This search looks for the biaxial strain in the (100) plane that gives HfTi3O8 (Cm) a density of 4.93 g/cm³, within 0.01 g/cm³. All runs use PBEsol in the unnamed plane-wave code. The available settings are -2, -1, 0, +1 and +2 %, and no others can be run.

Our first run is at -2 %, with a result of 5.08 g/cm³. So far the result is too high. The physics helps here: stretching a crystal usually lowers its density. Following that, we go to -1 %, which gives 5.04 g/cm³. A straight line through the last two runs reaches the target at about +1.8 %. The nearest available setting is +2 %, which gives 4.93 g/cm³. The target of 4.93 g/cm³ is met within the tolerance, and the search ends here.